Screening crystals of space group P4/nmm for elastic constant C13

To find which of 15 crystals of space group P4/nmm has an elastic constant C13 of 42.9 GPa within 3.0 GPa, candidates are calculated singly with PBEsol in the unnamed plane-wave code. Below is the mean nearest-neighbour distance of each candidate, taken from earlier calculations.

```
candidate  mean nearest-neighbour distance (Å)
NaZnGe                                    2.73
MnZnGe                                    2.49
MoSiGe                                    2.60
HfTiGe                                    2.63
TaVN                                      2.11
ThSeO                                     2.62
CaPdBN                                    1.84
ThSb2                                     3.15
ThBi2                                     3.24
MoSiAs                                    2.55
ThBiTe                                    3.21
YTiSn                                     2.94
ThSbTe                                    3.18
ThAs2                                     2.93
ZrCoGe2                                   2.53
```

For crystals of space group P4/nmm, earlier results link the mean nearest-neighbour distance to the elastic constant C13: where the mean nearest-neighbour distance is larger, the elastic constant C13 is mostly lower. The choice of candidates follows this.

First, MoSiGe is calculated: 91.9 GPa. Too high, so the search moves to a larger mean nearest-neighbour distance. ThSb2, with 3.15 Å, gives 55.0 GPa. With the value too high, the next candidate is ThBi2, with a larger mean nearest-neighbour distance (3.24 Å). It yields 45.1 GPa. This is the crystal sought. The search took three runs.